## Finding the biaxial strain in the (0001) plane that gives Al2Ga2InN5 (R3m) a target in-plane stress

The target is an in-plane stress of 6.117 GPa for Al2Ga2InN5 (R3m), with a tolerance of 1.000 GPa, and the setting to be varied is the biaxial strain in the (0001) plane. The calculations are done with LDA in VASP 6.6.1. Runs can be carried out only at -2, -1, +1 and +2 %, so the answer has to be found among these settings.

The initial run is made at −1 % and gives −6.299 GPa. So far the value is too low. Since more stretching needs more tensile stress, the next setting should lie on the side that corrects this, and +2 % was chosen. It gave 11.037 GPa. A linear estimate from the last two points puts the target at roughly +1.1 %. The next run is therefore made at +1 %, the nearest available setting, and gives 5.759 GPa. This result lies close enough to the target, so no further runs are needed.

Each of the runs mentioned above is listed in the table that follows, in the order of calculation.

| strain (%) | in-plane stress (GPa) |
|---|---|
| −1 | −6.299 |
| 2 | 11.037 |
| 1 | 5.759 |